The question addressed here is what biaxial strain in the (11-20) plane gives MoSe2 (P6_3/mmc) a band gap of 1.50 eV, to within 0.01 eV. Each step is a calculation with DSH, carried out in VASP. All structures were relaxed with HSE06+D3 in an earlier step, and were not relaxed again for these calculations. The available settings are limited to 0, +0.8, +1.6 and +2.4 %.

Starting at 0 %, the value obtained is 1.41 eV. An undershoot at the very first run, which used the outermost setting, leaves a single direction open. Moving one step in that direction, to +0.8 %, gives 1.45 eV. From a linear estimate the target should lie at roughly +1.80 %. The run is made at +1.6 %, the closest available setting, and returns 1.49 eV. As this is close enough to the target of 1.50 eV, no further runs were needed.